Identification of a crystal with the required bulk modulus among crystals that contain scandium

Sought is the crystal among 11 crystals that contain scandium with a bulk modulus of 81 GPa, within 5 GPa. The bulk modulus is calculated one candidate at a time with PET-OMAD-S in UPET. The table below lists the mean nearest-neighbour distance of every candidate, as obtained in earlier calculations.

```
candidate     structure  mean nearest-neighbour distance (Å)
ScCu2            I4/mmm                                2.635
Sc4Cu2AsPSe4       C222                                2.480
ScAl2N3           I-4m2                                1.941
Sc3Al2N5           C2/m                                2.101
Sc3AlN4          I4/mmm                                2.146
Sc5GaN6            C2/m                                2.196
ScTaGa2Si2           C2                                2.662
YScCu2           P4/mmm                                2.876
Y6ScGaN8           C2/m                                2.336
Sc2PC2           I4/mmm                                1.924
Sc3AlBN5             Cm                                1.869
```

For crystals that contain scandium, earlier calculations indicate that the bulk modulus is mostly lower where the mean nearest-neighbour distance is larger. Candidates are selected with this in mind.

ScTaGa2Si2 is calculated first, giving 121 GPa. The result is too high. YScCu2, whose mean nearest-neighbour distance is larger at 2.876 Å, follows and gives 81 GPa. The crystal sought is thus identified after two runs.